**Locating a crystal with a set effective hole mass among crystals that contain aluminium**

Task: find which of 9 crystals that contain aluminium has an effective hole mass of 0.87 mₑ, within 0.07 mₑ. The effective hole mass is calculated for one candidate at a time with LDA in FLEUR. Prior to these calculations, all structures had been relaxed with PBE. For each candidate, the band gap from earlier calculations is as follows.

| candidate | band gap (eV) |
|---|---|
| LaScAl2O6 (Imm2) | 3.638 |
| BaZrAl2O6 (P4/mmm) | 1.648 |
| ScAl2BiO6 (R3) | 2.908 |
| Sc3AlN4 (P-43m) | 2.350 |
| AlP (zinc blende) | 1.491 |
| LaLuAl2O6 (Imm2) | 4.382 |
| GaAlP2 (P-4m2) | 1.481 |
| AlGa3In2N6 (C2/m) | 0.484 |
| Al2SbAs (P-4m2) | 0.582 |

Among crystals that contain aluminium, a larger band gap has mostly gone with a larger effective hole mass in earlier results, and the search uses this to choose the next candidate.

Run 1: Al2SbAs, 0.16 mₑ. Below target. The next candidate, BaZrAl2O6, has a larger band gap of 1.648 eV and returns 1.90 mₑ. The last two results, joined by a straight line, point to a band gap of roughly 1.017 eV. Next: GaAlP2 (1.481 eV), result 0.25 mₑ. This is too low, so a crystal with a larger band gap is next: AlP, with 1.491 eV. It gives 0.33 mₑ. Status after four runs: no crystal found. The results and the search rule place the band gap of the wanted crystal between 1.491 eV and 1.648 eV, and no remaining candidate has a band gap there. Closest so far: AlP, with 0.33 mₑ.